I want the volume per atom of Pd6Si2Ge (P-6) to come to 14.180 Å³, within 0.030 Å³, and I search for the pressure that achieves this with PBEsol calculations in VASP. I can only run the calculations at 0, 3, 6 and 9 GPa, so the answer must be picked from these settings.

I begin with 9 GPa, which yields 13.582 Å³. With the value too low, I look at what we know: pressure lowers the volume per atom. This points me to 6 GPa, and that run gives 13.761 Å³.

I fit a straight line to the last two runs and read off about -1.0 GPa. The run at 0 GPa, the nearest available setting, gives 14.169 Å³. This meets the target of 14.180 Å³ within the tolerance, and the search stops.